A crystal with a chosen maximum atomic spin moment among crystals of three elements

We search 12 crystals of three elements for a maximum atomic spin moment of 2.91 μB, within 0.20 μB, calculating one candidate at a time with PBE+U in VASP. Known from earlier work, the volume per atom of each candidate is shown below.

| candidate | structure | volume per atom (Å³) |
|---|---|---|
| LiEu2Si3 | C2/m | 22.59 |
| Eu2Sc2O5 | Ima2 | 15.20 |
| Gd2Ga9Co3 | Cmcm | 16.10 |
| Cd4CoO5 | C2/m | 12.87 |
| Mn2Mo2O7 | Fdd2 | 14.09 |
| GdPt2Sn2 | P4/nmm | 22.50 |
| EuCo9Ge2 | I4_1/amd | 13.01 |
| MnIn2O5 | Cmc2_1 | 13.48 |
| Cs3MnF5 | P4/mbm | 24.67 |
| MgCo2O3 | Immm | 9.51 |
| CoAg6O4 | P6_3mc | 14.39 |
| Rb3CrF6 | Fm-3m | 19.56 |

Previous work on crystals of three elements shows that their volumes per atom and maximum atomic spin moments mostly increase together, which guides the selection.

Starting with Mn2Mo2O7, we obtain a maximum atomic spin moment of 4.60 μB. This is too high, so a crystal with a smaller volume per atom is next: MgCo2O3, with 9.51 Å³. It gives 2.64 μB. The last value is too low. A larger volume per atom points to Cd4CoO5, at 12.87 Å³, which gives 2.72 μB. The search stops here, since this crystal meets the requirement. It took three runs.